## Which of the crystals with the rock-salt structure that contain phosphorus has the wanted Young's modulus?

The search covers 8 crystals with the rock-salt structure that contain phosphorus, looking for a Young's modulus of 110.70 GPa within 2.00 GPa. I calculated the Young's modulus for one candidate at a time, with PET-OMAD-S in UPET.

The table below lists the formation energy for each candidate, as known from earlier calculations.

```
candidate	formation energy (eV/atom)
HfP	-1.3210
ScP	-1.5531
SnP	-0.0740
GaP	-0.0623
NbP	-0.6774
InP	-0.0208
YP	-1.6871
AlP	-0.3666
```

The choice is guided by earlier results for crystals with the rock-salt structure that contain phosphorus: in those, a higher formation energy mostly came with a lower Young's modulus.

I started with AlP, which gives 124.28 GPa. This is more than the target, which points toward a higher formation energy. InP, with -0.0208 eV/atom, gives 98.12 GPa. From a linear estimate based on the last two results, a formation energy of about -0.1871 eV/atom is needed. Among the remaining crystals SnP, at -0.0740 eV/atom, is nearest to that. It gives 109.69 GPa. This crystal is the answer, since its result is within the tolerance of the target.